Search among crystals of space group I-42m for a target formation energy

The question is which of 8 crystals of space group I-42m has a formation energy equal to −2.88 eV/atom to within 0.10 eV/atom. Candidates are calculated one after another with r2SCAN, using VASP 6.6.1. For each candidate, the volume per atom from earlier calculations is as follows.

```
candidate   volume per atom (Å³)
Li2AgPSe4                   23.2
ZrHf3O8                     11.0
CdCu2SnTe4                  30.3
Al4SbAsP2                   23.1
CdCu2SnSe4                  24.6
CdCu2SnS4                   21.2
Cu2HgGeTe4                  28.7
ZnCu2SiTe4                  26.6
```

The choice is guided by earlier results for crystals of space group I-42m: in these, the formation energy is mostly higher where the volume per atom is larger.

1. Candidate 1: ZnCu2SiTe4. Calculated formation energy: −0.23 eV/atom.
2. Above target. Selecting a smaller volume per atom: ZrHf3O8, volume per atom 11.0 Å³, result −3.85 eV/atom.
3. To raise the result, CdCu2SnS4 is chosen, whose volume per atom is larger (21.2 Å³). Its value is −0.53 eV/atom.

Search terminated without result. From the results so far and the search rule, the sought crystal should have a volume per atom between 11.0 Å³ and 21.2 Å³. None of the untried candidates falls in this interval. Closest value obtained: −3.85 eV/atom, for ZrHf3O8.